Matching a required band gap across crystals of three elements

To determine which of 10 crystals of three elements has a band gap of 1.36 eV (tolerance 0.20 eV), successive HSE06@PBE calculations were performed in GPAW, one candidate at a time. Structural relaxation had been performed separately, using PBE, before the properties were calculated. The mean atomic mass, which is already known for every candidate, is listed below.

| candidate | structure | mean atomic mass (u) |
|---|---|---|
| Sb4Te3S3 | C2/m | 97 |
| LuY3O6 | Cm | 54 |
| Sb2Te2S | C2/m | 106 |
| AlGaO3 | C2/m | 29 |
| SiGe5N8 | F-43m | 36 |
| Cd4TeSe3 | Pmm2 | 102 |
| Sn2SeS3 | R-3m | 69 |
| Cd8SeS7 | P3m1 | 75 |
| Al3InO6 | R3 | 29 |
| AlHO2 | Pmn2_1 | 15 |

The selection relied on a trend seen in earlier results for crystals of three elements, in which a higher mean atomic mass usually accompanies a smaller band gap.

1. For the first candidate, Sb4Te3S3, the calculation gave 0.68 eV.
2. To raise the value, a candidate with a lower mean atomic mass was selected. Cd8SeS7, with 75 u, gave 1.48 eV.

As the value lies within the tolerance, this is the crystal sought, found after two runs.